Search among crystals that contain antimony by maximum zone-centre phonon frequency without LO shift

Using UPET 0.3.1 and PET-MAD-S 1.6+D3(BJ), the maximum zone-centre phonon frequency without LO shift of 9 crystals that contain antimony is calculated one candidate at a time until a value of 164 cm⁻¹ within 7 cm⁻¹ is found.

Each candidate is listed below with its known mean atomic mass.

```
candidate	mean atomic mass (u)
Al4SbAs3 (R3m)	56.81
Bi2Sb2Te5Se (R3m)	137.85
Bi4Sb2Te9 (Cm)	148.52
Ga4SbAsP2 (I-4)	67.19
Bi2Sb2Te3S3 (Pm)	114.05
Bi3SbSe6 (R3m)	122.25
BiSbS3 (R3m)	85.38
SbAsTeSe2 (P2/m)	96.44
Sb4Te3Se3 (Pmn2_1)	110.68
```

The choice is guided by earlier results for crystals that contain antimony, in which a higher mean atomic mass mostly came with a lower maximum zone-centre phonon frequency without LO shift. The maximum zone-centre phonon frequency without LO shift of Sb4Te3Se3, taken first, comes out as 210 cm⁻¹. As the last value lies above the target, Bi2Sb2Te5Se, with a higher mean atomic mass of 137.85 u, follows. It yields 179 cm⁻¹. A higher mean atomic mass is sought because the last value is too high. The candidate Bi4Sb2Te9 (148.52 u) is taken and gives 165 cm⁻¹. The target of 164 cm⁻¹ is met, so this is the crystal that was looked for.